The question addressed here is what biaxial strain in the (0001) plane gives SiSn7 (P3m1) a mean nearest-neighbour distance of 2.742 Å, allowing a deviation of 0.002 Å. It is answered by calculations with SCAN in VASP 6.6.1. The available settings are limited to -1.5, -0.75, 0, +0.75 and +1.5 %.

Starting at 0 %, the calculation returns 2.752 Å. So far the value is too high. It is known that stretching a crystal usually moves its atoms apart. The search therefore continues with -0.75 %, and the result is 2.741 Å. This agrees with the target of 2.742 Å within the tolerance, and the search ends after two runs. An interpolation between the runs places the exact target of 2.742 Å near -0.682 %.